The target is a volume per atom of 11.595 Å³ for ZnGeN2 (Pna2_1), within 0.040 Å³, and the variable to adjust is the biaxial strain in the (001) plane. Each run was a calculation with PBEsol in VASP. In practice, runs were possible at the following settings and no others: 0, +1.5, +3 and +4.5 %.

I started at 0 %, which gives 11.327 Å³. It is known that stretching a crystal usually gives it more volume. As the result up to this point was too low, this pointed towards +1.5 %, which gave 11.584 Å³. This is close enough to 11.595 Å³ to meet the tolerance, and so the search ended.